Which of 14 crystals of space group Imm2 has a minimum optical phonon frequency of 124.5 cm⁻¹, within 3.0 cm⁻¹? We calculated the minimum optical phonon frequency with PET-OMat-S in UPET 0.3.1, one candidate at a time.

Values of the bulk modulus from earlier calculations are collected for all candidates in the following table.

| candidate | bulk modulus (GPa) |
|---|---|
| NbSi2Ge2C | 100.3 |
| CoPtRuSi6 | 148.8 |
| CoPdRuSi6 | 143.8 |
| GePb5C4 | 67.3 |
| Si4GeSn5 | 50.3 |
| TiNiPt | 188.4 |
| CoNiRuSi6 | 163.2 |
| Si7Ge3Sn4 | 59.9 |
| NiPtW | 269.0 |
| CoNiPtSi6 | 163.3 |
| Zn4CdTe4Se | 42.5 |
| AlGa2P2N | 97.3 |
| AlIn4AsN4 | 104.9 |
| Al2InSbAs2 | 54.3 |

For crystals of space group Imm2, earlier results indicate that the minimum optical phonon frequency is mostly higher where the bulk modulus is higher. The search made use of this relation.

We began with CoPdRuSi6, for which the minimum optical phonon frequency is 89.1 cm⁻¹. To raise the result, we selected a crystal with a higher bulk modulus: TiNiPt, at 188.4 GPa. Its calculation yields 135.6 cm⁻¹. Fitting a straight line to the last two points, the target corresponds to a bulk modulus near 177.8 GPa. CoNiPtSi6, at 163.3 GPa, is the nearest candidate left and yields 95.1 cm⁻¹. With the target set at 124.5 cm⁻¹, the search did not yield a matching crystal. The rule applied throughout, together with the results obtained, constrains the bulk modulus of the wanted crystal to lie between 163.3 GPa and 188.4 GPa. None of the candidates not yet examined falls in this window, and the best approximation remains TiNiPt, with 135.6 cm⁻¹.